For 14 films that contain gallium, the ionisation energy is computed candidate by candidate with PBEsol in VASP 6.6.1 until one reaches 5.72 eV within 0.07 eV.

Earlier calculations give the band gap of each candidate:

| candidate | crystal structure | film | band gap (eV) |
|---|---|---|---|
| Al3Ga2As3P2(010) | Cm | 7.9 Å | 1.09 |
| Ga4InSbAs4(11-20) | R3m | 8.3 Å | 0.84 |
| AlGaSbAs(11-20) | P3m1 | 6.3 Å | 0.45 |
| GaAlSb2(11-20) | R3m | 10.9 Å | 0.43 |
| GaIn2N3(11-20) | P3m1 | 5.1 Å | 0.57 |
| SrAlGaSe4(101) | P4/nbm | 9.6 Å | 1.91 |
| LiGaS2(010) | Pna2_1 | 15.8 Å | 2.88 |
| GaInSb2(11-20) | P3m1 | 4.5 Å | 1.25 |
| NbGaO4(100) | C2/m | 11.9 Å | 3.27 |
| AgGaS2(110) | I-42d | 12.0 Å | 1.62 |
| Al2GaInSb4(11-20) | R3m | 4.4 Å | 1.20 |
| ScAlGaN3(11-20) | P3m1 | 9.7 Å | 1.95 |
| GaSb(10-10) | wurtzite | 3.7 Å | 1.17 |
| GaAgTeSe(010) | Cc | 8.6 Å | 1.28 |

Previous results for films that contain gallium establish a tendency for the ionisation energy to be higher where the band gap is larger. The search makes use of this.

The first candidate, AlGaSbAs(11-20), gives an ionisation energy of 5.06 eV.

The result is too low. Next is a crystal with a larger band gap: Al3Ga2As3P2(010), with 1.09 eV. It gives 5.38 eV.

The last two points, taken as linear, give a band gap of about 1.77 eV for the target. The nearest remaining candidate, SrAlGaSe4(101) with 1.91 eV, gives 5.70 eV.

This crystal meets the criterion. The search ends after three runs.